We look among 11 crystals that contain silver for one whose band gap is 2.933 eV, to within 0.100 eV. Each candidate is calculated separately with rSCAN in GPAW 26.7.0.

Here is the formation energy of each candidate, known from earlier calculations:

```
candidate     structure  formation energy (eV/atom)
Ag2GeS3          Cmc2_1                      -0.311
NaAgIBr             R3m                      -1.079
Li7AgO4           P-43m                      -1.606
SrAg2S2           P-3m1                      -1.057
AgPb3             Fm-3m                       0.151
ScAgF4             R-3m                      -3.188
AgNO3               R3m                      -0.279
SrAg2Se2          P-3m1                      -1.009
In2Ag      antifluorite                      -0.060
AgGaS2            I-42d                      -0.647
AgPO3               R3m                      -1.326
```

Earlier results for crystals that contain silver show that those with a higher formation energy mostly have a smaller band gap. That guides the choice here.

1. The first run, for SrAg2S2, gives 1.226 eV.
2. Below target. Next is ScAgF4, with a lower formation energy of -3.188 eV/atom. Result: 2.881 eV.

That fits, so the search stops with this crystal after two runs.